# Matching a chosen band gap within crystals of space group Pmmm

Aim: find among 11 crystals of space group Pmmm one whose band gap is 3.697 eV, within 0.100 eV. Candidates are run one by one with HSE06@PBE in GPAW. Before these calculations, all structures were relaxed with r2SCAN.

Each candidate's mean atomic mass is already on hand and is given in the table below.

```json
[
  {"candidate": "Ca3SnSe4", "mean atomic mass (u)": 69},
  {"candidate": "Cs3NaH4", "mean atomic mass (u)": 53},
  {"candidate": "KZr2AlO6", "mean atomic mass (u)": 34},
  {"candidate": "GeSn3O8", "mean atomic mass (u)": 46},
  {"candidate": "HfGeSn2O8", "mean atomic mass (u)": 51},
  {"candidate": "HfSi2GeO8", "mean atomic mass (u)": 36},
  {"candidate": "Rb3NaH4", "mean atomic mass (u)": 35},
  {"candidate": "W3MoO12", "mean atomic mass (u)": 52},
  {"candidate": "TaBi2SbO8", "mean atomic mass (u)": 71},
  {"candidate": "BaSrHfSnO6", "mean atomic mass (u)": 62},
  {"candidate": "Si2GeSnO8", "mean atomic mass (u)": 31}
]
```

For crystals of space group Pmmm, earlier data show a smaller band gap mostly accompanying a higher mean atomic mass. That trend informs which candidate comes next. First up is W3MoO12, which gives 1.940 eV. That is too low, so a crystal with a lower mean atomic mass is next: Si2GeSnO8, whose mean atomic mass is 31 u. It gives 4.361 eV. On a straight line through the last two results, the target would lie at a mean atomic mass of roughly 37 u. Among the remaining candidates HfSi2GeO8 comes closest, with 36 u. It gives 3.657 eV. This is the crystal we were looking for, so the search stops here.